### Searching films that contain carbon for a given work function

I searched 10 films that contain carbon for a work function of 3.510 eV, with a tolerance of 0.060 eV, calculating one candidate at a time with LDA in the unnamed code. From earlier calculations I already had the mean nearest-neighbour distance of each candidate:

| candidate | crystal structure | film | mean nearest-neighbour distance (Å) |
|---|---|---|---|
| SiGe2C(11-20) | R3m | 5.3 Å | 1.9935 |
| SiSn2C(11-20) | R3m | 7.7 Å | 2.0984 |
| YTaC2(11-20) | R-3m | 9.7 Å | 2.1580 |
| Hf4CN2(100) | I4/mmm | 4.5 Å | 2.2006 |
| WMo2C3(11-20) | P-6m2 | 5.8 Å | 2.0701 |
| TiMo3C2N2(11-20) | P-3m1 | 7.1 Å | 2.0543 |
| TaGeC2(10-10) | P6_3mc | 11.3 Å | 1.9693 |
| TiTa3C3(11-20) | R3m | 7.7 Å | 2.0597 |
| Si2Pb3C(100) | I-4m2 | 4.1 Å | 2.3992 |
| Ti5WC6(100) | C2/m | 6.4 Å | 2.0936 |

Among films that contain carbon, a larger mean nearest-neighbour distance has mostly gone with a smaller work function in earlier results. I relied on that when picking candidates. For Ti5WC6(100), my first candidate, the work function is 4.343 eV. With the value too high, the next candidate is YTaC2(11-20), with a larger mean nearest-neighbour distance (2.1580 Å). It yields 3.488 eV. So this is the crystal I was looking for.